This entry searches 13 crystals that contain tantalum for one with a maximum zone-centre phonon frequency without LO shift of 239.18 cm⁻¹, within 20.00 cm⁻¹. Each candidate is calculated in turn with PET-OMAD-S in UPET.

For every candidate, the mean atomic mass is known in advance. Here it is:

| candidate | mean atomic mass (u) |
|---|---|
| TaMo2 (Fmmm) | 124 |
| ScTaAlAs (Pmmn) | 82 |
| TiTaC2 (R-3m) | 63 |
| TaNbRuN3 (Amm2) | 69 |
| Zr2TaGe2 (P4/mbm) | 102 |
| TaNb2P3 (C2) | 77 |
| ZrTaV2N4 (R-3m) | 54 |
| TaPd2 (I4/mmm) | 131 |
| TaP2 (C2/m) | 81 |
| Ta2C3 (Pnma) | 80 |
| TaNbBi2 (Imm2) | 173 |
| TaNbC2 (C2/m) | 74 |
| Ta4NbC5 (C2/m) | 88 |

Among crystals that contain tantalum, a higher mean atomic mass has mostly gone with a lower maximum zone-centre phonon frequency without LO shift in earlier results. That is a useful guide for picking the next candidate.

The first candidate is ZrTaV2N4, and its maximum zone-centre phonon frequency without LO shift comes out as 587.69 cm⁻¹. That is above the target. Next comes Ta4NbC5, with a higher mean atomic mass of 88 u, and it gives 671.40 cm⁻¹. This does not follow the rule of thumb: Ta4NbC5 moves away from the target. Other factors besides the mean atomic mass play a part, so more candidates are tried. To bring the value down, a crystal with a higher mean atomic mass is needed. TaPd2, with a mean atomic mass of 131 u, gives 215.49 cm⁻¹. A straight line through the last two results puts the target at a mean atomic mass of about 129 u. Of the candidates left, TaMo2 comes nearest, at 124 u, and gives 230.26 cm⁻¹. That matches 239.18 cm⁻¹ within the tolerance, so this crystal is the one sought, found after four runs.